### Determination of the pressure required for a given density of InB5N6 (P-62m)

Calculations with rev-vdW-DF2, carried out in VASP 6.6.1, are used to find the pressure at which InB5N6 (P-62m) has a density of 3.48 g/cm³, to within 0.04 g/cm³. At settings other than 0, 2, 4 and 6 GPa, no runs could be done.

The calculation at 0 GPa serves as a starting point and gives 3.38 g/cm³. It is known that pressure raises the density. With the current value too low, the search therefore moves to 2 GPa, where the result is 3.56 g/cm³. The search ends without a setting that satisfies the tolerance. The results for 0 GPa and 2 GPa, which are neighbours in the available range, enclose the target of 3.48 g/cm³. The closer one belongs to 2 GPa and equals 3.56 g/cm³. The linear estimate for the target is 1.1 GPa.